Which of these 16 crystals of space group P3m1 has a band gap of 1.400 eV, within 0.100 eV? The band gap is calculated for one candidate at a time with PBEsol in GPAW 26.7.0. Relaxation of the structures was done separately, with PBE. For guidance, here is the known mean atomic mass of each candidate.

\begin{tabular}{lr}
\hline
candidate & mean atomic mass (u) \\
\hline
TaC & 96 \\
TaWMoN3 & 84 \\
Zn3TeSeS & 72 \\
Pt2IrMo3Si3 & 106 \\
CdSnN2 & 65 \\
MnZnPI & 70 \\
Ga2AsP & 61 \\
Si5Ge7 & 54 \\
LaYO3 & 55 \\
Sc3AlIn2N6 & 40 \\
MgZn2SeS2 & 50 \\
Zn5HgO6 & 52 \\
Mg3SeS2 & 36 \\
ScAl2BSb4 & 75 \\
Mg2ZnCdO4 & 36 \\
Zn3SnO4 & 47 \\
\hline
\end{tabular}

Earlier results for crystals of space group P3m1 show that those with a higher mean atomic mass mostly have a smaller band gap. We use this to choose the next candidate. Candidate one is Ga2AsP, which gives 0.675 eV. The result is too low. We move to Zn3SnO4, whose mean atomic mass is lower at 47 u, and get 0.172 eV. Against the rule of thumb, Zn3SnO4 ends up further from the target. The mean atomic mass is not the only thing that matters here. Since the result is too low, we turn to Mg3SeS2, which has a lower mean atomic mass (36 u). It gives 2.379 eV. Drawing a straight line through the last two results, the target should lie near a mean atomic mass of 41 u. The closest remaining candidate is Sc3AlIn2N6 (40 u), which gave 1.469 eV. That fits the target of 1.400 eV. The crystal is found after four runs.